We look for the share of S replaced by Se at which Zn2CdHgS4 (Pm) has a lattice parameter c of 6.883 Å, within 0.020 Å. All runs use LDA in CP2K. At present, runs can be done only at 0, 25, 50, 75 and 100 %.

The first result, at 50 %, is 7.024 Å.

The value is too high. With one run the direction is unknown, so we try 100 %, which gives 7.174 Å.

The last two runs, joined by a straight line, point to about 3 %. The nearest setting available is 0 %, which gives 6.871 Å.

This is close enough to the target, and the search ends after three runs.